Worked exercise: using SevenNet-0 in SevenNet, determine the pressure for which the volume per atom of Pd6Si2Ge (P-6) equals 14.2 Å³ to within 0.1 Å³. The settings at which a run can be made are 0, 3, 6 and 9 GPa, and none besides.

At 0 GPa the calculation gives 14.9 Å³.

It is known that pressure lowers the volume per atom. With the present result too high, that points us towards 3 GPa, and the calculation there gives 14.6 Å³.

A straight line through the last two runs reaches the target at about 7.0 GPa. The nearest available setting is 6 GPa, which gives 14.4 Å³.

The straight line through the last pair of points crosses the target at about 9.0 GPa, so the next run is at 9 GPa, the nearest setting. It yields 14.2 Å³.

The value is now close enough to 14.2 Å³, and no further runs are needed.